### Which of the point defects in crystals that contain arsenic has the wanted defect formation energy

Goal: a defect formation energy of 3.346 eV, to within 0.200 eV. The candidates are 15 point defects in crystals that contain arsenic. PET-OMat-S calculations in UPET 0.3.1 are run for one at a time.

We start from earlier calculations. They give the following maximum shift of a host atom for the candidates.

| candidate | crystal structure | defect | max. shift of a host atom (Å) |
|---|---|---|---|
| AlGaAsN | P3m1 | Ga-on-Al antisite (site 1 of 3), cell of 36 atoms | 0.7 |
| Al5GaAs6 | Pmm2 | As vacancy (site 1 of 4), cell of 23 atoms | 0.3 |
| FeAs2 | Pnnm | As-on-Fe antisite, cell of 24 atoms | 0.2 |
| BeSiAs2 | I-42d | Si-on-Be antisite, cell of 32 atoms | 0.1 |
| Ga2In2As3P | Fmm2 | As-on-P antisite, −1% biaxial strain in the (010) plane, cell of 32 atoms | 0.1 |
| Ga2AsP | P-4m2 | P-on-As antisite, cell of 32 atoms | 0.1 |
| Al5As3P2 | R3m | Al vacancy (site 3 of 5), cell of 69 atoms | 0.4 |
| AlBAsN | Cm | H interstitial, −1.5% biaxial strain in the (10-10) plane, cell of 37 atoms | 0.2 |
| Ga7Sb2As4P | R3m | Sb-on-As antisite (site 2 of 4), cell of 42 atoms | 0.2 |
| In2SbAs | R3m | As-on-Sb antisite (site 2 of 2), cell of 32 atoms | 0.1 |
| BAs | zinc blende | As interstitial, cell of 33 atoms | 1.1 |
| Al3SbAsP | P3m1 | As-on-P antisite, cell of 24 atoms | 0.1 |
| Al2GaAs3 | Imm2 | As vacancy (next to 2 Al and 2 Ga), cell of 29 atoms | 0.2 |
| AlGa2As3 | I-4m2 | As vacancy (next to 4 Ga), +1% biaxial strain in the (001) plane, cell of 29 atoms | 0.5 |
| Al4Ga3As7 | R3m | Al-on-Ga antisite (site 1 of 3), cell of 42 atoms | 0.0 |

Among point defects in crystals that contain arsenic, a larger maximum shift of a host atom mostly goes with a higher defect formation energy. Earlier results show this. We use it to pick the next candidate.

Candidate one is the Al vacancy in Al5As3P2. Its calculated defect formation energy is 4.540 eV. That is too high. So a crystal with a smaller maximum shift of a host atom comes next: the As vacancy in Al5GaAs6, whose maximum shift of a host atom is 0.3 Å. It gives 3.692 eV. Above target, so the search turns to a smaller maximum shift of a host atom. The As-on-Fe antisite in FeAs2 has 0.2 Å and gives 3.373 eV. Close enough. This is the crystal with a result near 3.346 eV, and no more candidates are needed.